For ZnCd2SeS2 (I-4m2), the biaxial strain in the (001) plane is sought at which the density equals 5.08 g/cm³, with a tolerance of 0.01 g/cm³. The values are obtained from calculations with Stillinger-Weber in LAMMPS. Calculations can be performed only at the following settings: -1, -0.5, 0, +0.5 and +1 %.

At +0.5 %, the first run produces a value of 5.00 g/cm³.
It is known that stretching a crystal usually lowers its density. As the value at this stage is too low, the search proceeds to 0 %, which gives 5.03 g/cm³.
According to a linear estimate from the last two runs, the target lies at about −0.83 %. The calculation is carried out at −1 %, the nearest available setting, and produces 5.08 g/cm³.
This value lies within the tolerance, and the search concludes.